For Pt (Pm-3m), we search for the isotropic strain that gives a volume per atom of 17.77 Å³ within 0.08 Å³, using PBEsol in the unnamed code. Runs exist only at the following settings: -1.76, 0, +0.91 and +1.34 %.

The search begins at 0 %, which gives 17.33 Å³.
So far the result is too low. Because a stretched lattice has more volume per atom, the next run uses +0.91 % and obtains 17.81 Å³.
This lies within the tolerance, so the search stops.
Interpolated between the runs, exactly 17.77 Å³ corresponds to about +0.834 %.